## Screen of crystals that contain bismuth by effective electron mass

This section looks for a crystal among 10 crystals that contain bismuth whose effective electron mass is 1.0 mₑ, within 0.1 mₑ. Candidates are calculated one after another with LDA in CP2K. Listed below is the minimum direct gap of the candidates, as found in earlier calculations.

| candidate | minimum direct gap (eV) |
|---|---|
| Bi2Te2S (R3m) | 0.399 |
| Bi2O3 (Fd-3m) | 2.290 |
| BiSbO4 (Cmmm) | 1.605 |
| BiVO4 (I4_1/amd) | 2.456 |
| YBiI6 (R3) | 2.718 |
| CuBiAsCl (P3m1) | 0.747 |
| NaBiO3 (C2/m) | 1.175 |
| Bi4BrNO4 (C2/m) | 0.358 |
| Tl3BiSe3 (R3m) | 0.553 |
| Bi4NClO4 (C2/m) | 0.450 |

For crystals that contain bismuth, earlier results suggest that the effective electron mass is mostly larger where the minimum direct gap is larger. Candidates are chosen with this in mind.

Starting with Bi4NClO4, the calculation gives 0.3 mₑ. With the result too low, BiSbO4 follows, having a larger minimum direct gap of 1.605 eV. It gives 0.4 mₑ. That is too low, so a crystal with a larger minimum direct gap comes next: YBiI6, with 2.718 eV. It gives 1.9 mₑ. A linear estimate from the last two results gives a minimum direct gap of about 2.050 eV. With 2.290 eV, Bi2O3 is the closest of the remaining crystals, and it yields 0.5 mₑ. The last two results, joined by a straight line, point to a minimum direct gap near 2.443 eV. Next is BiVO4, whose minimum direct gap of 2.456 eV is the closest remaining. The result is 1.1 mₑ. This is the crystal that was looked for, so the search ends here.